**Finding the pressure that gives CO2 (Pa-3) a desired band gap**

Suppose we need the band gap of CO2 (Pa-3) to be 7.23 eV, within 0.03 eV. Calculations with r2SCAN-L in VASP tell us which pressure achieves this. Before these calculations, all structures were relaxed with HSE06+D3. Calculations are available only at the following settings: 0, 2, 4 and 8 GPa.

The search opens with a run at 0 GPa, which gives 7.04 eV.

The opening run was placed at the edge of the range of settings. Its result fell short of the target, which leaves only the settings on one side to explore. Moving to 4 GPa gives 7.35 eV.

A linear estimate from the last two points puts the target near 2.5 GPa, so we run at 2 GPa, the closest setting, and obtain 7.22 eV.

This is close enough to 7.23 eV to end the search, which took three runs in total.